Task: among 12 crystals of two elements, find one with a density of 5.69 g/cm³, within 0.20 g/cm³. Each candidate is calculated in turn with vdW-DF in VASP. The mean atomic mass of each candidate is already known:

| candidate | structure | mean atomic mass (u) |
|---|---|---|
| CdO | rock salt | 64.2 |
| MoP | rock salt | 63.5 |
| ScAl3 | Cu3Au type | 31.5 |
| FeI2 | CdI2 type | 103.2 |
| Cu2O | Pn-3m | 47.7 |
| MgO2 | Pa-3 | 18.8 |
| BN | zinc blende | 12.4 |
| Li2Se | antifluorite | 31.0 |
| HgTe | zinc blende | 164.1 |
| AuPd | rock salt | 151.7 |
| TiO2 | P4_2/mnm | 26.6 |
| YSb | rock salt | 105.3 |

Earlier results for crystals of two elements help here. In these, the density is mostly higher when the mean atomic mass is higher.

1. AuPd is calculated first. Its density is 12.32 g/cm³.
2. Too high. Next is TiO2, whose mean atomic mass is lower (26.6 u). The result is 4.04 g/cm³.
3. The last two results give a straight line. The target lies at a mean atomic mass of about 51.5 u. Of the candidates left, Cu2O is closest (47.7 u). It gives 5.63 g/cm³.

The result meets 5.69 g/cm³. This is the crystal we sought, found after three runs.